To determine at which biaxial strain in the (010) plane the density of Co2NiRuSi8 (C2/m) comes to 5.066 g/cm³ (within 0.004 g/cm³), we performed a series of revPBE calculations with SIESTA 5.4.2. Runs can be carried out only at -1, -0.5, 0, +0.5 and +1 %, with no intermediate settings.

The first run, at 0 %, gives 5.042 g/cm³. So far the value is too low. It is known that stretching a crystal usually lowers its density, and the search therefore continues with -1 %, for which we obtain 5.090 g/cm³. The linear estimate based on the last two runs is about -0.50 %, and the closest setting that can be used, -0.5 %, gives 5.066 g/cm³. The result lies close enough to 5.066 g/cm³ to fall within the tolerance, and no further runs are needed.

For completeness, every run discussed in this section is collected in the following table in chronological order.

```
strain (%)  density (g/cm³)
0                     5.042
-1                    5.090
-0.5                  5.066
```